Screening crystals of space group P6_3/mmc that contain oxygen for a target minimum direct gap

The search covers 10 crystals of space group P6_3/mmc that contain oxygen. The target is a minimum direct gap of 2.726 eV with a tolerance of 0.100 eV, and each candidate is calculated singly with G0W0@PBE in VASP. The geometries used here come from an earlier relaxation with PBE.

For each candidate the mean atomic mass is known in advance, as listed below.

```
candidate  mean atomic mass (u)
InAgO2                       64
YCuO2                        46
AlInO3                       38
AlAgO2                       42
YAlO3                        33
ScInO3                       42
GaInO3                       47
YAuO2                        79
SiO2                         20
GaAgO2                       52
```

For crystals of space group P6_3/mmc that contain oxygen, the minimum direct gap has mostly decreased as the mean atomic mass increased in earlier results. The choice of the next candidate follows this pattern.

The search starts with ScInO3, which gives 3.319 eV. Since the result is too high, a candidate with a higher mean atomic mass is chosen. GaInO3 has a mean atomic mass of 47 u and gives 2.688 eV. This is the crystal that was looked for. No further candidate needs to be examined.